**MgO (rock salt): search over share of O replaced by S for a target volume per atom**

Goal: a volume per atom of 11.58 Å³ for MgO (rock salt), within 0.40 Å³, by tuning the share of O replaced by S. Calculations: PBE+D3(BJ) in Quantum ESPRESSO. Runs are possible at 0, 25, 50 and 100 % and at no other setting.

I started at 100 % and got 17.11 Å³. My starting point was already at the end of the range, and the result there was too high. That leaves only one direction to go, so the next run was 50 %, which gave 13.64 Å³. By a straight line through the last two results, the target lies at about 20 %. I ran the nearest setting, 25 %, and got 11.59 Å³. Close enough to 11.58 Å³. Search done.